## Looking among crystals that contain hafnium for a given formation energy

To find a crystal with a formation energy of -1.693 eV/atom, within 0.040 eV/atom, among 12 crystals that contain hafnium, we calculate the formation energy of the candidates one by one, with PBE+D3(BJ) in VASP. The mean atomic mass is already known for each candidate, as listed below.

```
candidate	structure	mean atomic mass (u)
HfPt3Te8	C2/m	148.71
Hf4Se3S5	Cm	92.60
Zr2Hf3S10	P-3m1	69.23
ZrHfTa2Te8	P2/m	137.70
HfSnS4	C2/m	70.91
Hf3TeSe4S	P3m1	112.33
Hf2Sn3Se5S5	P3m1	84.55
HfSeS	R3m	96.51
Zr2Hf2SnS10	P-3m1	65.25
Hf2TaSeS5	P3m1	86.36
HfSe2	P6_3/mmc	112.14
HfTaTe2Se2	Cm	128.76
```

Among crystals that contain hafnium, a higher mean atomic mass has mostly gone with a higher formation energy in earlier results. We use this to decide which candidate to try.

The search begins with Hf4Se3S5, whose formation energy turns out to be -1.558 eV/atom. Too high. The next candidate, Hf2TaSeS5, has a lower mean atomic mass of 86.36 u and gives -1.436 eV/atom. Contrary to the rule of thumb, Hf2TaSeS5 took us further from the target. The mean atomic mass alone does not decide the outcome, and we carry on. We are above the target, so we move to a lower mean atomic mass and take Zr2Hf3S10 (69.23 u). The result is -1.682 eV/atom. With this crystal the target of -1.693 eV/atom is met, and the search ends after three runs.